The biaxial strain in the (100) plane at which PbS2 (I4/mcm) reaches a target band gap

Using SCAN in VASP 6.6.1, we look for the biaxial strain in the (100) plane at which the band gap of PbS2 (I4/mcm) comes to 0.19 eV, with a tolerance of 0.01 eV. Only the settings -1, -0.5, 0, +0.5 and +1 % are open to us for calculations.

The first run, at 0 %, gives 0.24 eV. We are above the target but cannot yet tell which way to go, so we run at +1 % as well. This gives 0.34 eV. We fit a straight line to the last two runs and find the target at roughly -0.50 %. Running at -0.5 %, the nearest available setting, gives 0.19 eV. The search stops here, with three runs in total, because this value matches 0.19 eV closely enough.

To keep track of the steps, the table below sets out every run in the order in which it happens.

| strain (%) | band gap (eV) |
|---|---|
| 0 | 0.24 |
| 1 | 0.34 |
| -0.5 | 0.19 |